The aim is to find the pressure for which Ti (hcp) has a maximum zone-centre phonon frequency without LO shift of 252.3 cm⁻¹, with a tolerance of 3.0 cm⁻¹. Each run is a calculation with PBE in Quantum ESPRESSO 7.5. Calculations are available only at the following settings: 0, 5, 10 and 15 GPa.

At 0 GPa, the first run gives 184.4 cm⁻¹. The first run was made at an extreme setting, and the result was below the target. Only one side of the range is left to try. With 10 GPa the value is 231.8 cm⁻¹. The last two runs, joined by a straight line, point to about 14.3 GPa. The nearest available setting is 15 GPa. It gives 250.8 cm⁻¹. With this result the target of 252.3 cm⁻¹ is met, and the search ends.

The runs described so far are summarised below, in the order in which they were made.

```
pressure (GPa)  max. phonon at Γ, no LO shift (cm⁻¹)
0                                              184.4
10                                             231.8
15                                             250.8
```